## A target density among crystals that contain sulfur

Which of 15 crystals that contain sulfur has a density of 4.1 g/cm³, within 0.2 g/cm³? We answer this one candidate at a time. Each calculation uses HSE06+D3 in VASP.

We already know the mean atomic mass of every candidate. The table lists these values.

| candidate | structure | mean atomic mass (u) |
|---|---|---|
| BiSbS4 | P-1 | 76 |
| Au2C2SN2O | Pm | 62 |
| Zr3HfS8 | P-3m1 | 59 |
| InSbS | Pm | 90 |
| H6C8S | P2_1 | 9 |
| Bi6Te3Se2S4 | Cm | 128 |
| Bi2Te2S | R-3m | 141 |
| GeS2 | P2_1/c | 46 |
| BiSb5Te3Se4S2 | P1 | 105 |
| GaInS3 | Cmc2_1 | 56 |
| Bi4Te3SeS2 | Cm | 136 |
| P2H2C9S2Cl2 | P-1 | 18 |
| Bi6Te3SeS5 | Cm | 125 |
| H3C4S | P2_1/c | 10 |
| HfS2 | R-3m | 81 |

The choice rests on earlier results for crystals that contain sulfur. There, a higher mean atomic mass mostly comes with a higher density.

The search begins with BiSbS4. It gives 5.2 g/cm³. The value is too high. We choose GaInS3, whose mean atomic mass is lower, at 56 u. It returns 4.1 g/cm³. This matches the target of 4.1 g/cm³. The crystal sought is found after two runs.